### Biaxial strain in the (001) plane required for a target density in TaNb3As2P2 (Pmm2)

We want to find the biaxial strain in the (001) plane that brings the density of TaNb3As2P2 (Pmm2) to 8.83 g/cm³, within 0.02 g/cm³. The density is calculated with PBEsol, using VASP. Runs are possible at -3.6, -2.4, -1.2 and 0 % and at no other setting.

The first run, at 0 %, gives 8.54 g/cm³. The value so far is too low. Since stretching a crystal usually lowers its density, the next run moves to −1.2 %, which gives 8.64 g/cm³. A linear estimate from the last two runs puts the target at about −3.5 %. We run the nearest available setting, −3.6 %, and get 8.84 g/cm³. This meets the tolerance, and no further runs are needed.